Runs with HSE06@PBE in GPAW 26.7.0 are used to find the biaxial strain in the (001) plane at which Si2GeSnO8 (Cmm2) reaches a band gap of 4.708 eV. A deviation of up to 0.020 eV is accepted. The geometries used here were relaxed with r2SCAN first. The runs are limited to -3, -2, -1 and 0 %.

First run: at 0 %, the value is 4.469 eV.

The first run sat at the edge of the available settings. Its value came out too low. All remaining candidates lie on one side, and -2 % is next. It yields 4.717 eV.

This is close enough to the target of 4.708 eV. The search is complete.